This search looks for the thickness of a film with (010) faces at which the density of states near the Fermi level of TaWMo2 (Cmm2) comes to 0.65 states/eV per atom, within 0.02 states/eV per atom, using r2SCAN in the unnamed plane-wave code. We can run calculations only at 4.6, 6.8, 9.1 and 11.4 Å.

At 4.6 Å, the first calculation yields 0.98 states/eV per atom. The first run uses a setting at the end of the available range and gives a value that is too high. Only settings on one side remain, so the next run uses 6.8 Å, which gives 0.89 states/eV per atom. The direction is right, the step too small. A run further on, at 9.1 Å, yields 0.71 states/eV per atom. The last step moved in the right direction but not far enough, so the next run goes further, to 11.4 Å. It gives 0.66 states/eV per atom. With the result inside the tolerance around the target of 0.65 states/eV per atom, the search finishes after four runs.

The runs described above appear below in the order in which they were carried out.

| thickness (Å) | DOS within 0.2 eV of the Fermi level (states/eV per atom) |
|---|---|
| 4.6 | 0.98 |
| 6.8 | 0.89 |
| 9.1 | 0.71 |
| 11.4 | 0.66 |